AlGa4As5 (I-4): the biaxial strain in the (001) plane required for a given minimum direct gap

The question was at which biaxial strain in the (001) plane the minimum direct gap of AlGa4As5 (I-4) reaches 0.894 eV, within 0.010 eV. It was answered by calculations with SCAN in GPAW 26.7.0. No runs can be made at settings other than 0, +0.5, +1 and +1.5 %.

A first run was made at 0 % and gave 1.129 eV. Since the first run already used an extreme setting and its value came out too high, the search could only continue in one direction. The next run was made at +0.5 %, which gave 1.050 eV. A straight line through the last two results gives about +1.49 % for the target. The nearest available setting is +1.5 %, which gave 0.893 eV. The target of 0.894 eV is met within the tolerance, so no further runs were needed.